# Candidates for a given bulk modulus from crystals of three elements

This search covers 11 crystals of three elements. The target is a bulk modulus of 93.80 GPa, within 6.00 GPa. PET-OMat-S calculations in UPET 0.3.1 are run for one candidate at a time. The candidates and their volumes per atom, known from earlier calculations, are shown in the table below.

```
candidate	structure	volume per atom (Å³)
CdPb2Se3	Immm	27.922
Fe8CN	Fm-3m	10.643
NiCu2Pt	Cm	12.641
TiAlCu	P3m1	14.903
FeCo3Si2	Cm	10.816
Ca5SeS4	C2/m	23.996
Mg5SeS4	R3m	23.830
Al2In7Ni6	R3	17.256
Cs2SiF6	Fm-3m	20.603
TiCrC2	R-3m	9.295
Fe9CoPt2	P4/mmm	12.596
```

For crystals of three elements, earlier results link the volume per atom and the bulk modulus. Where the volume per atom is larger, the bulk modulus is mostly lower. This guides the selection.

1. The calculation for Cs2SiF6 comes first. It yields 16.60 GPa.
2. The target is higher than this result. A candidate with a smaller volume per atom is therefore chosen. TiAlCu, at 14.903 Å³, gives 96.98 GPa.

The tolerance is met by this crystal. The search took two runs in total.